Question: at which share of Sn replaced by Ge does the mean nearest-neighbour distance of SnC (wurtzite) reach 2.0789 Å, within 0.0100 Å? Calculations with PET-OMAD-S+D3(BJ) in UPET are used to answer it. The settings at which a run can be performed are 0, 16.7, 50, 83.3 and 100 %, and no intermediate values are available.

The first run, at 0 %, gives 2.1616 Å. The first run used the outermost setting and gave a value that is too high. Only settings on one side remain, so the next run uses 50 %. It gives 2.0113 Å. A straight line through the last two runs reaches the target at about 28 %. The nearest available setting is 16.7 %, which gives 2.0773 Å. With this result inside the tolerance of the target, the search is complete.